Our question concerns BaSn2PbO6 (P4/mmm): for which strain along [001] under uniaxial stress is its band gap equal to 0.67 eV, within a tolerance of 0.01 eV? We answer it by calculation, using SIESTA with WC. These calculations start from crystal structures that had been relaxed with r2SCAN. Only the settings -0.5, 0, +0.5 and +1 % are available for the calculations.

A first calculation is made at -0.5 %. The result is 0.79 eV. Since the first run sat at the edge of the available settings and its value was too high, the remaining settings all lie on one side. Of these, 0 % is tried next and gives 0.75 eV. The last two runs define a straight line, which crosses the target at approximately +1.00 %. At the nearest available setting, +1 %, we obtain 0.68 eV. The result meets the target of 0.67 eV within the tolerance, and no further runs are needed.